## Finding the thickness of a film with (11-20) faces for a target mean nearest-neighbour distance in GaInN2 (P3m1)

Calculations with PBEsol in Quantum ESPRESSO are used to find a suitable thickness of a film with (11-20) faces for GaInN2 (P3m1). The target is a mean nearest-neighbour distance of 1.9414 Å. The tolerance is 0.0007 Å. Only the settings 5, 6.7, 8.4 and 10.1 Å are available for runs.

The starting setting is 8.4 Å. The calculated value there is 1.9579 Å.

The result lies above the target. The direction of change is not yet known. The next run, at 5 Å, gives 1.9402 Å.

The target lies between the results at 5 Å and 8.4 Å. The next run is at 6.7 Å, between these two settings. It gives 1.9419 Å.

This meets the tolerance. The workflow ends the search.